Question: which of 14 point defects in crystals that contain niobium has a gap between filled and empty levels of 2.4 eV, within 0.2 eV? The gap between filled and empty levels is calculated one candidate at a time with r2SCAN+D3(BJ) in the unnamed plane-wave code.

The table lists the distance to the site's neighbours of each candidate, taken from earlier calculations.

\begin{tabular}{lrrr}
\hline
candidate & crystal structure & defect & mean distance to neighbours (Å) \\
\hline
HfNb3O6 & R-3 & Ta-doped, cell of 40 atoms & 2.013 \\
NaLiNb2O6 & R3 & H-doped, cell of 40 atoms & 2.175 \\
Ca2Nb2O7 & Fd-3m & Bi-doped, cell of 44 atoms & 2.269 \\
LaYNb2O8 & C2 & Mo-doped, cell of 24 atoms & 1.861 \\
NbS3 & P-1 & Mo-doped, cell of 32 atoms & 2.507 \\
NbI2O & C2 & 25\% Ta & 1.937 \\
LiNbO3 & R3c & Bi-doped, cell of 40 atoms & 2.087 \\
Mg3Nb6O11 & P-3m1 & Ta-doped, cell of 40 atoms & 2.108 \\
ScNbO4 & P2/c & Y-doped, cell of 24 atoms & 2.244 \\
K3Ta2NbO9 & P4/mmm & Cl-doped, cell of 60 atoms & 2.404 \\
NbGaO4 & C2/m & S-doped, cell of 36 atoms & 2.249 \\
KNbO3 & Amm2 & Ge-doped, cell of 40 atoms & 1.947 \\
Ba3Nb2O8 & R-3m & Ta-doped, cell of 26 atoms & 1.848 \\
TaNbP2 & Imm2 & Si-doped, cell of 36 atoms & 2.556 \\
\hline
\end{tabular}

Among point defects in crystals that contain niobium, a larger distance to the site's neighbours has mostly gone with a smaller gap between filled and empty levels in earlier results. The search uses this to pick candidates.

1. Run 1, Cl-doped K3Ta2NbO9: 0.0 eV.
2. Too low. Bi-doped LiNbO3, whose distance to the site's neighbours is 2.087 Å, is smaller in distance to the site's neighbours and gives 2.5 eV.

This crystal is the one that was looked for, and the search ends.